## Screening crystals of four elements for a target effective electron mass

The task is to identify which of 12 crystals of four elements has an effective electron mass of 0.36 mₑ, within 0.06 mₑ. The effective electron mass is calculated with PBEsol in VASP, one candidate at a time.

Values of the band gap from earlier calculations are listed below for all candidates.

```
candidate             band gap (eV)
BaHfIn2O6 (P4/mmm)             0.95
LaZrNO2 (I2_12_12_1)           2.20
SrLiAl3P4 (P-43m)              1.39
ScGeSe2I (I-4m2)               0.85
Li4YTaO6 (C2)                  3.96
ScAlIn2N4 (C2/m)               1.52
Sc2SnPbO6 (R32)                0.98
Ba2CdGe2O7 (P-42_1m)           2.87
TiSi2GeO8 (P3)                 4.33
CsAg2BrCl2 (Cmcm)              2.17
Ga4In2As3P3 (P1)               0.58
ScAl4Ga3N8 (Cm)                3.06
```

Since earlier results for crystals of four elements show a larger effective electron mass mostly where the band gap is larger, the candidates are chosen with this in view.

1. Starting with LaZrNO2, one obtains an effective electron mass of 0.64 mₑ.
2. This is too high, so a crystal with a smaller band gap is taken next. The choice is ScAlIn2N4, with a band gap of 1.52 eV, and it gives 0.19 mₑ.
3. A straight line through the last two results puts the target at a band gap of about 1.78 eV. Of the remaining candidates, CsAg2BrCl2 comes closest, at 2.17 eV, and gives 0.38 mₑ.

It is thus the crystal that was sought, and the search ends here.